Using revPBE+D3(BJ) in CP2K, we calculate the elastic constant C13 of 9 crystals of two elements one by one until we find an elastic constant C13 of 49 GPa within 3 GPa.

Earlier calculations give the volume per atom of each candidate, as listed in the table below.

| candidate | structure | volume per atom (Å³) |
|---|---|---|
| InTe | P6_3/mmc | 34.916 |
| Bi2Te3 | R-3m | 33.001 |
| ZnO | wurtzite | 12.184 |
| AlN | wurtzite | 10.172 |
| InN | wurtzite | 15.885 |
| InSe | P6_3/mmc | 29.020 |
| GaN | wurtzite | 11.565 |
| AlSb | wurtzite | 28.471 |
| Bi2Se3 | R-3m | 27.423 |

Earlier results for crystals of two elements show that those with a larger volume per atom mostly have a lower elastic constant C13. We use this to decide which candidate to try next.

The first candidate is ZnO, and its elastic constant C13 comes out as 98 GPa. The value exceeds the target. Next is AlSb, with a larger volume per atom, namely 28.471 Å³. The calculation gives 28 GPa. As the value falls short of the target, the next candidate is chosen with a smaller volume per atom. This is Bi2Se3 (27.423 Å³), which yields 32 GPa. With the value too low, the next choice is InN, which has a smaller volume per atom of 15.885 Å³ and gives 82 GPa. So the search finds nothing. Taken together, the results and the search rule say the volume per atom of the wanted crystal should lie between 15.885 Å³ and 27.423 Å³. When we check the candidates still left, none lies in that range. For the record, the best result was 32 GPa, for Bi2Se3.